Using PBEsol in VASP 6.6.1, we calculate the formation energy of candidates from a set of 11 crystals of four elements, one at a time, until one lies within 0.07 eV/atom of -1.11 eV/atom. We already know the mean atomic mass of all candidates. Here it is:

| candidate | structure | mean atomic mass (u) |
|---|---|---|
| GaIn3SbN3 | Pmm2 | 72 |
| Ca3ZrHf2N6 | C2/m | 54 |
| ScAlIn2N4 | Cmmm | 45 |
| BaZnCd2O4 | P4/mmm | 61 |
| LuScZr2O7 | Imma | 47 |
| MnCoSeS | R3m | 56 |
| Cu2Ag3PdSn2 | Pm | 99 |
| Mn2CoNiP2 | P2_1/m | 48 |
| Al4CoNiRh2 | P4/mmm | 54 |
| Sr2TiN2Cl2 | I4/mmm | 46 |
| Ga6As4PN | Pm | 64 |

Within crystals of four elements, earlier results link the two properties. Crystals with a higher mean atomic mass mostly have a higher formation energy, and we pick the next candidate with this in mind.

For LuScZr2O7, the first crystal we try, the result is -3.47 eV/atom. Too low. We pick Cu2Ag3PdSn2, whose mean atomic mass is higher at 99 u, and obtain -0.10 eV/atom. The value is above the target, so we go to a lower mean atomic mass. GaIn3SbN3, with 72 u, gives 0.06 eV/atom. The result for GaIn3SbN3 breaks the rule of thumb, a reminder that the mean atomic mass is not the only factor. The search continues. We are above the target. The next crystal, Ca3ZrHf2N6, has a lower mean atomic mass (54 u) and gives -1.74 eV/atom. A straight line through the last two results puts the target at a mean atomic mass of about 60 u. Among the remaining candidates, BaZnCd2O4 comes nearest (61 u), and it gives -1.12 eV/atom. That matches the target within the tolerance, and the search ends with this crystal.